We search 10 crystals of space group P2_1 for a formation energy of −0.620 eV/atom within 0.100 eV/atom, computing one candidate at a time with LDA in SIESTA 5.4.2.

We start from known values. The next table gives the mean nearest-neighbour distance of each candidate from earlier work.

```
candidate,mean nearest-neighbour distance (Å)
PdWGe2,2.53
CoNiGe2,2.37
CoNiSi2,2.30
CoPtGe2,2.39
Mg2SiGeN4,1.85
NiPdSi2,2.39
ZrNbO4,2.05
HfNbO4,2.05
ZrTiO4,1.98
HfWO4,2.03
```

For crystals of space group P2_1, previous calculations show that mean nearest-neighbour distance and formation energy mostly rise together. A larger mean nearest-neighbour distance thus points to a higher formation energy, and we choose accordingly.

1. The search begins with ZrNbO4. The calculation yields a formation energy of −3.516 eV/atom.
2. The value is too low. Next is CoPtGe2, whose mean nearest-neighbour distance of 2.39 Å is larger, and the result is −0.166 eV/atom.
3. A linear estimate from the last two results points to a mean nearest-neighbour distance near 2.34 Å. The closest remaining candidate is CoNiGe2 (2.37 Å), which yields −0.238 eV/atom.
4. Since the value exceeds the target, CoNiSi2 comes next, with a smaller mean nearest-neighbour distance of 2.30 Å. It gives −0.677 eV/atom.

The value is close enough to −0.620 eV/atom, so this crystal is the answer.